Using PBE+rVV10L in VASP, we vary the biaxial strain in the (0001) plane for Al4Se3S (P3m1) until its band gap comes to 0.995 eV, within 0.008 eV. We took the structures as relaxed with r2SCAN+D3(BJ) and did not relax them again. The set of possible settings is limited to 0, +0.8, +1.6 and +2.4 %.

At 0 %, the first result is 1.150 eV.

An extreme setting was used first, and the result was too high. The remaining candidates all lie on one side of it. Next is +1.6 %, with a result of 1.043 eV.

A straight line through the last two runs reaches the target at about +2.32 %. The nearest available setting is +2.4 %, which gives 0.993 eV.

This result is close enough to 0.995 eV, so we stop here.